## Search for the biaxial strain in the (0001) plane at which Mg2GeO4 (P-3m1) reaches a given in-plane stress

Goal: an in-plane stress of 1.0 GPa for Mg2GeO4 (P-3m1), within 0.2 GPa, by varying the biaxial strain in the (0001) plane. All runs use MACE-MPA-0 in MACE 0.3.16. Calculations can be run at -1, -0.5, +0.5 and +1 % and at no other settings.

Run 1 at +1 %: 2.0 GPa.

So far the value is too high. Given that more stretching needs more tensile stress, +0.5 % is run next and produces 1.0 GPa. That is close enough to 1.0 GPa, and no further runs are made.